Worked example: which pressure yields the wanted lattice parameter a for ZrMo2 (cubic Laves)

Problem: at which pressure does the lattice parameter a of ZrMo2 (cubic Laves) reach 7.47 Å, within 0.01 Å? We answer this with calculations using PBEsol in the unnamed code. Only the settings 0, 2.5, 5 and 10 GPa are available for the calculations.

We begin at 0 GPa. The result is 7.53 Å. Physics helps here: pressure usually shortens the lattice parameters. The current value is too high. So we move to 5 GPa. Its result is 7.47 Å. The tolerance is met. The search took two runs.